Which of 10 crystals of four elements has a band gap of 4.7 eV, to within 0.2 eV? The band gap is calculated with ωB97X in VASP 6.6.1, one candidate at a time. Geometries come from an earlier relaxation with HSE06. Each candidate's mean atomic mass is known beforehand. The values are as follows.

| candidate | structure | mean atomic mass (u) |
|---|---|---|
| BeAg2SiS4 | C2 | 48 |
| HfGeN2O | Cc | 59 |
| BeAg2SiS4 | P1 | 48 |
| Ba4BiPSe | I4mm | 124 |
| Ba4BiPO | I4mm | 115 |
| Ba2LaTaO6 | R-3 | 69 |
| BeAg2SiS4 | I-4 | 48 |
| Ba3ZnP2O | P4/mmm | 79 |
| Ba2LaTaO6 | C2/m | 69 |
| Ba4BiPS | I4mm | 117 |

For crystals of four elements, earlier results link a higher mean atomic mass with a smaller band gap in most cases. That trend steers the choice of candidate.

1. The search starts with BeAg2SiS4 (C2), whose band gap comes out at 7.3 eV.
2. That is too high, so next comes a crystal with a higher mean atomic mass: Ba3ZnP2O, at 79 u. It gives 5.7 eV.
3. Too high. The next candidate should have a higher mean atomic mass, so Ba4BiPO (115 u) is tried. It gives 5.3 eV.
4. Since the value is too high, Ba4BiPSe is chosen for its higher mean atomic mass of 124 u. Its result is 4.4 eV.
5. Joining the last two points with a straight line gives a mean atomic mass near 121 u. Ba4BiPS, with 117 u, is nearest among the rest and gives 4.8 eV.

Having found the crystal that meets the target, the search stops after five runs.